## Which of the crystals of three elements meets a set elastic constant C11

This search looked for an elastic constant C11 of 86.03 GPa, within 10.00 GPa, among 14 crystals of three elements. The elastic constant C11 was computed candidate by candidate with PET-MAD-S 1.6 in UPET 0.3.1.

Earlier calculations had already given the volume per atom for every candidate. These values are shown in the table.

```
candidate,volume per atom (Å³)
HgPbS2 (P4/mmm),24.1
Cs3IBr2 (P-6m2),51.5
AlRuN2 (R-3m),9.0
Si4Ge7Sn (P3m1),22.9
Ti2NbN3 (I4/mmm),10.0
Ba2AuN (R3m),28.0
NaMgP (P4/nmm),21.2
CaLa2Se4 (I-42d),26.6
GePbC2 (P3m1),15.1
KTaS3 (cubic perovskite),22.7
ZnAgPt2 (P4/mmm),15.2
MgGeN2 (R3m),11.9
Mo2P2O (R-3m),18.1
TaWGe (P3m1),17.0
```

Among crystals of three elements, a larger volume per atom had mostly gone with a lower elastic constant C11 in earlier results. The search used this as a guide, within crystals of three elements only. The first calculation, for ZnAgPt2, returned 220.67 GPa. Since the value exceeded the target, Ba2AuN was chosen for its larger volume per atom of 28.0 Å³. Its result was 39.20 GPa. A straight line through the two latest results set the target near a volume per atom of 24.7 Å³, so HgPbS2, at 24.1 Å³, was calculated next. It gave 95.52 GPa. With this result inside the tolerance, the crystal was identified and no further candidates were examined. The search used three runs.